The task is to find the biaxial strain in the (11-20) plane at which the volume per atom of GaIn5N6 (P3m1) reaches 14.87 Å³, within 0.04 Å³. PET-MAD-S 1.6 calculations in UPET 0.3.1 provide the answer. The setup permits calculations at -1.5, 0, +1.5 and +3 % and at no other settings.

The first run, at -1.5 %, gives 14.63 Å³. The current result is too low, and stretching a crystal usually gives it more volume. The search therefore tries +1.5 % next and obtains 15.12 Å³. The linear estimate from the last two runs puts the target near 0.0 %. We run the closest setting, 0 %, and get 14.86 Å³. That result meets the tolerance, and the search ends after three runs.